# Finding the biaxial strain in the (001) plane that gives Ba2TiSnS6 (P4mm) the wanted volume per atom

Goal: find the biaxial strain in the (001) plane at which Ba2TiSnS6 (P4mm) has a volume per atom of 25.812 Å³, give or take 0.003 Å³. Method: r2SCAN in VASP. For this check, the available settings are -2.4, -1.6, -0.8 and 0 %, so the answer has to come from one of those.

The first calculation, at 0 %, gives 25.819 Å³. The value so far is too high. Since stretching a crystal usually gives it more volume, the next run goes to -1.6 %, which gives 25.776 Å³. The results at -1.6 % and 0 % bracket the target. The run at -0.8 %, which lies between them, gives 25.812 Å³. This one is inside the tolerance, and the search ends with three runs.